Finding the share of Pb replaced by Ge that gives PbSe (rock salt) a target Poisson's ratio

The aim was a Poisson's ratio of 0.2557 for PbSe (rock salt), to within 0.0030, by adjusting the share of Pb replaced by Ge. The calculations used PBEsol in VASP. Calculations can only be run at the following settings: 0, 25, 50, 75 and 100 %.

At 25 %, the calculation gives 0.2665.
Because the result is too high and the trend is not yet known, I ran a second calculation at 0 %. The result was 0.2712.
A straight line through the last two runs reaches the target at about 82 %. The nearest available setting is 75 %, which gave 0.2398.
The results at 25 % and 75 % are on either side of the target. A run at 50 %, in between, gave 0.2552.
This agrees with 0.2557 within the tolerance, so no further runs are needed.